Which of 13 crystals that contain silicon has a formation energy of -1.3073 eV/atom, within 0.1000 eV/atom? To answer this, the formation energy is calculated candidate by candidate at the r2SCAN+D4 level using VASP. For each candidate, the volume per atom is already available from earlier calculations and is reported below.

```
candidate     structure  volume per atom (Å³)
ZnSiN2              R3m                 10.38
Zn2Si      antifluorite                 16.39
Si3N4             Fd-3m                  8.20
MgZn7Si4          P-43m                 16.85
Si3N4             I-43d                  9.49
Si4Se7S            P3m1                 21.32
LaZnSi         P6_3/mmc                 22.31
SiO2             P6_222                 13.64
SiTe2              Ibam                 35.21
SiO2           P4_12_12                 13.73
SiO2           I4_1/amd                  8.49
Si2Te3S              Cm                 33.51
SiO2             P3_221                 12.42
```

For crystals that contain silicon, earlier data suggest that the formation energy is mostly higher where the volume per atom is larger, which is used to direct the search.

The search starts with Si4Se7S, yielding -0.4227 eV/atom.

Since the result lies above the target, the next candidate should have a smaller volume per atom. The choice is Zn2Si (16.39 Å³), giving 0.1095 eV/atom.

The calculation for Zn2Si runs against the rule of thumb, moving away from the target, so the volume per atom cannot be the only guide. We continue with the remaining candidates. Since the result lies above the target, the next candidate should have a smaller volume per atom. The choice is Si3N4 (Fd-3m) (8.20 Å³), giving -1.2475 eV/atom.

Agreement with -1.3073 eV/atom is achieved within the tolerance, identifying this crystal as the one sought.